**Matching a required maximum atomic spin moment within crystals that contain manganese**

Candidates: 13 crystals that contain manganese. The maximum atomic spin moment of each is calculated in turn with PBEsol in CP2K until one reaches 1.485 μB within 0.100 μB.

Known mean nearest-neighbour distances of the candidates, from earlier calculations, are as follows.

| candidate | mean nearest-neighbour distance (Å) |
|---|---|
| MnInH3 (R3m) | 1.8433 |
| MnO2 (Pnnm) | 1.8768 |
| MnBi (NiAs type) | 2.8660 |
| MnNi2Si (Heusler) | 2.4425 |
| Sr2TiMnO6 (P4/mmm) | 2.0682 |
| Sr3Mn2O8 (R-3m) | 1.8764 |
| Mn2SeS (R-3m) | 2.5680 |
| SrMnBi2 (I4/mmm) | 3.1075 |
| MnPt (P4/mmm) | 2.6907 |
| Mn2SeO (R-3m) | 2.3388 |
| MnAl (P4/mmm) | 2.6018 |
| MnRh (CsCl type) | 2.5940 |
| LaMn2Ir2As12 (C2/m) | 2.4282 |

Earlier results for crystals that contain manganese show that a larger mean nearest-neighbour distance mostly goes with a larger maximum atomic spin moment. This guides the choice among crystals that contain manganese.

First run: Sr3Mn2O8, giving 1.633 μB.

Since the value exceeds the target, MnInH3 is chosen next for its smaller mean nearest-neighbour distance of 1.8433 Å. Result: 1.511 μB.

This crystal meets the target of 1.485 μB within tolerance. The search ends after two runs.